One candidate at a time, the maximum zone-centre phonon frequency without LO shift of 11 crystals with the rutile structure is calculated with HSE06 in the unnamed plane-wave code until one comes to 346 cm⁻¹, within 20 cm⁻¹.

The table lists the mean nearest-neighbour distance of every candidate, taken from earlier calculations.

```
candidate	mean nearest-neighbour distance (Å)
Ti2N	2.056
TiS2	2.354
SnO2	2.059
IrS2	2.318
TiO2	1.939
RuSe2	2.420
IrO2	1.948
GeO2	1.872
VS2	2.264
RuO2	1.910
IrSe2	2.445
```

Trend from earlier results, limited to crystals with the rutile structure: larger mean nearest-neighbour distance, mostly lower maximum zone-centre phonon frequency without LO shift. Candidates are picked accordingly.

1. The first candidate is GeO2, with a calculated maximum zone-centre phonon frequency without LO shift of 866 cm⁻¹.
2. To bring the value down, RuSe2 is taken next, with a larger mean nearest-neighbour distance of 2.420 Å. It gives 293 cm⁻¹.
3. From the last two points, a linear estimate points to a mean nearest-neighbour distance of roughly 2.369 Å. TiS2, with 2.354 Å, is the nearest candidate left. Its result is 413 cm⁻¹.

The search ended without a match. The wanted crystal should have a mean nearest-neighbour distance between 2.354 Å and 2.420 Å. None of the untried candidates lies in this interval. Closest: RuSe2, with 293 cm⁻¹.